The task is to identify, among 14 crystals that contain aluminium, a crystal whose effective electron mass equals 0.21 mₑ within 0.02 mₑ. Calculations are performed with PBEsol in VASP for one candidate at a time. The table below gives, for each candidate, the minimum direct gap obtained in earlier calculations.

```
candidate,structure,minimum direct gap (eV)
Y2Al2GaN5,R3m,2.07
Al3As2P,P6_3mc,1.78
AlP,zinc blende,3.15
YbLuAl2O6,P-3m1,4.01
AlHO2,Pnma,5.95
ScAlGa2In2N6,Cm,1.42
AlGaCu2Te2Se2,C2,0.41
Al5SbAs4,R3m,0.71
MgZrAl2O6,R32,3.75
LaScAl2O6,Imm2,3.70
ScAl2BiO6,R3,2.99
YAl6GaN8,Pm,3.26
GaAlN2,I-42d,2.85
Y3AlGaN5,Cm,1.35
```

Since earlier results for crystals that contain aluminium show a larger effective electron mass mostly accompanying a larger minimum direct gap, this relation serves as a guide in the search.

The first candidate is MgZrAl2O6, for which the effective electron mass comes out as 0.64 mₑ. This is too high, so the next candidate should have a smaller minimum direct gap. We choose Y2Al2GaN5, whose minimum direct gap is 2.07 eV, and obtain 0.23 mₑ. With this value inside the tolerance, the crystal sought has been found, and the search ends after two runs.